The aim was to find, among 12 sheets that contain gallium, one whose minimum direct gap is 1.090 eV to within 0.040 eV. I used PBE+D3(BJ) in the unnamed plane-wave code and calculated one candidate at a time.

Values of the mean nearest-neighbour distance from earlier calculations are available for all candidates. They are listed here.

| candidate | form | mean nearest-neighbour distance (Å) |
|---|---|---|
| Ga3In3TeSe5 | 2 layers | 2.540 |
| GaInSe3 | single layer | 2.504 |
| Ga2TeSe | single layer | 2.513 |
| GaInTeS | turned 180°, S over a hollow | 2.601 |
| GaInTeSe | 3 layers | 2.638 |
| ZnGa2S4 | single layer | 2.284 |
| GaInSe2 | parallel, Se over a hollow | 2.571 |
| Ga3InSe4 | 2 layers | 2.490 |
| GaIn3Se3S | 3 layers | 2.542 |
| Ga6TeSe3S2 | 3 layers | 2.439 |
| GaSe | parallel, Se over Se | 2.460 |
| Ga2SeS | single layer | 2.379 |

For sheets that contain gallium, earlier results indicate that a larger mean nearest-neighbour distance mostly goes with a smaller value of minimum direct gap, and I chose the candidates with this in mind. My first calculation was for Ga2SeS. The result is 2.324 eV. That is too high, so I turned next to a crystal with a larger mean nearest-neighbour distance: GaInTeSe, whose mean nearest-neighbour distance is 2.638 Å. It gives 0.731 eV. A straight line through the last two results puts the target at a mean nearest-neighbour distance of about 2.580 Å. Of the remaining candidates, GaInSe2 comes nearest, at 2.571 Å. It gives 1.093 eV. This crystal is the one I was looking for.